Runs with PET-MAD-S 1.6 in UPET are used to find the biaxial strain in the (0001) plane at which Ag2O (CdI2 type) has a volume per atom of 14.51 Å³, to within 0.03 Å³. Calculations are available only at the following settings: 0, +1.5, +3 and +4.5 %.

Starting at +4.5 %, the result is 14.67 Å³. The next run uses +1.5 % and gives 14.35 Å³. This choice follows from the value so far being too high, since stretching a crystal usually gives it more volume. A linear estimate based on the last two runs gives about +3.0 %. Taking the nearest available setting, +3 %, the result is 14.52 Å³. This value is acceptable, being within the tolerance, and the search concludes with three runs in all.